# How the biaxial strain in the (001) plane can be chosen to give CrCoNi2B4 (Pm) a set mean nearest-neighbour distance

Using PBE in VASP 6.6.1, we search for the biaxial strain in the (001) plane at which the mean nearest-neighbour distance of CrCoNi2B4 (Pm) equals 1.958 Å to within 0.001 Å. Here the choice is limited: a run can be performed at -1.5, -0.75, 0, +0.75 and +1.5 %, and at no other setting.

At 0 %, the first calculation gives a value of 1.964 Å. To correct a value that is too high, we use the fact that stretching a crystal usually moves its atoms apart. It points to -1.5 % as the next setting, for which we find 1.950 Å. A linear estimate from the last two runs places the target near -0.64 %. The nearest setting we can use is -0.75 %, and there the calculation gives 1.958 Å. The result therefore lies close enough to the target of 1.958 Å, and we stop after three runs.